Finding a crystal with a set ionisation energy among films with (001) faces that contain nitrogen

The target is an ionisation energy of 4.96 eV, within 0.06 eV. The candidates are 8 films with (001) faces that contain nitrogen. Each run uses r2SCAN in VASP on one candidate. Atomic positions and cells were relaxed beforehand with PBE. Previous calculations provide the band gap of all candidates. The table below lists them.

```
candidate,crystal structure,film,band gap (eV)
YN(001),rock salt,14.7 Å,0.59
ScN(001),–,"14 Å, Sc at the surface",0.35
TaNO(001),P2_1/c,10.3 Å,2.17
Sc2AlN3(001),I4/mmm,19.6 Å,0.54
MgTiN2(001),Pnma,3.6 Å,2.24
LuN(001),rock salt,14.3 Å,0.62
Ta3N5(001),Cmcm,15.5 Å,1.55
Sc2InN3(001),–,"14 Å, In at the surface",0.58
```

The choice of candidates is guided by earlier results. For films with (001) faces that contain nitrogen, those with a larger band gap mostly have a higher ionisation energy.

1. The first candidate is TaNO(001). Its ionisation energy comes out as 7.20 eV.
2. The target is lower than this. A smaller band gap is needed. LuN(001), with 0.62 eV, yields 3.50 eV.
3. The target is higher than this. A larger band gap is needed. Ta3N5(001), with 1.55 eV, yields 4.95 eV.

The tolerance is met. The search ends after three runs.